Which of 9 crystals of space group P2/m has a shear modulus of 32 GPa, within 5 GPa? I worked through them one at a time with SevenNet-l3i5+D3(BJ) calculations in SevenNet. Earlier calculations give the formation energy of each candidate, listed in the table below.

| candidate | formation energy (eV/atom) |
|---|---|
| Bi4Te4SO | -0.3888 |
| Hf3TiS8 | -1.6196 |
| Sc5AlN6 | -1.9424 |
| PtSnS4 | -0.4866 |
| HfCd4SiO8 | -1.9050 |
| YSc5N6 | -2.0453 |
| RbY2AgF8 | -3.4309 |
| Bi4Se3S3 | -0.4333 |
| AlGaCu2O4 | -1.7224 |

In earlier results for crystals of space group P2/m, the ones with a higher formation energy mostly had a lower shear modulus, which is what I used here.

1. The first candidate is Bi4Te4SO, and its shear modulus comes out as 15 GPa.
2. That is too low. The next candidate has a lower formation energy. It is PtSnS4, at -0.4866 eV/atom, and it gives 24 GPa.
3. To bring the value up, Hf3TiS8 is chosen for its lower formation energy (-1.6196 eV/atom). Result: 31 GPa.

That matches 32 GPa, so this is the crystal I was after, found in three runs.